Finding a target ionisation energy among films that contain tin

Which of 15 films that contain tin has an ionisation energy of 5.68 eV, within 0.20 eV? We calculate the ionisation energy for one candidate at a time with PBE in SIESTA.

Earlier calculations provide the following values of the mean nearest-neighbour distance for the candidates.

| candidate | crystal structure | film | mean nearest-neighbour distance (Å) |
|---|---|---|---|
| Mg2Sn2TeSeC2(11-20) | – | 8 Å, Se at the surface | 2.3001 |
| Si2GeSnC2(010) | Cm | 3.4 Å | 1.9554 |
| SnO2(010) | – | 12 Å, O at the surface | 2.0550 |
| Ge2Sn3O10(001) | – | 8 Å, Ge at the surface | 1.9272 |
| HfSnO4(100) | C2/m | 10.5 Å | 2.0722 |
| Hf3Sn3Te2S10(110) | – | 8 Å, Te at the surface | 2.5149 |
| HfSn3O8(010) | Cmmm | 10.3 Å | 2.0576 |
| Si2Sn3O10(001) | – | 8 Å, Si at the surface | 1.8373 |
| ZnSnSbP(110) | – | 9 Å, P at the surface | 2.5493 |
| SnGeSiC(11-20) | R3m | 7.5 Å | 2.0849 |
| TiSnSe4(110) | Imma | 10.6 Å | 2.5594 |
| Ba2SnO4(001) | I4/mmm | 13.3 Å | 2.2898 |
| BaSnO2(010) | P2_1/c | 5.5 Å | 2.2343 |
| ZnSnSbAs(110) | – | 9 Å, As at the surface | 2.6179 |
| TiSnS4(110) | Imma | 5.1 Å | 2.3786 |

The choice follows a trend in earlier results for films that contain tin: where the mean nearest-neighbour distance is larger, the ionisation energy is mostly lower. A calculation on SnO2(010) opens the search and returns 7.19 eV. This is too high, so the next candidate has a larger mean nearest-neighbour distance: Ba2SnO4(001), at 2.2898 Å. It gives 3.27 eV. Joining the last two results by a straight line gives a mean nearest-neighbour distance of roughly 2.1454 Å. We take SnGeSiC(11-20) (2.0849 Å), the nearest candidate left, and obtain 4.37 eV. This is too low, so the next candidate has a smaller mean nearest-neighbour distance: HfSn3O8(010), at 2.0576 Å. It gives 7.03 eV. To bring the result down toward the target, we choose a larger mean nearest-neighbour distance: HfSnO4(100) with 2.0722 Å, giving 5.75 eV. The search therefore ends with this crystal as the one sought.